## Share of S replaced by Se as a control on the lattice parameter a of MgS (rock salt)

The task was to find the share of S replaced by Se that brought the lattice parameter a of MgS (rock salt) to 5.45 Å, within 0.01 Å. Calculations were done with PBEsol in ABINIT 10.8.3. The search was limited to the settings for which runs were possible, namely 0, 62.5, 75 and 100 %.

A first run at 62.5 % gave 5.35 Å. As the value was too low and the direction unclear, we made a second run at 0 %. The result was 5.18 Å. A linear estimate from the last two runs put the target near 99 %, so we ran at 100 %, the closest setting available. It gave 5.45 Å. This met the target of 5.45 Å within the tolerance after three runs in total.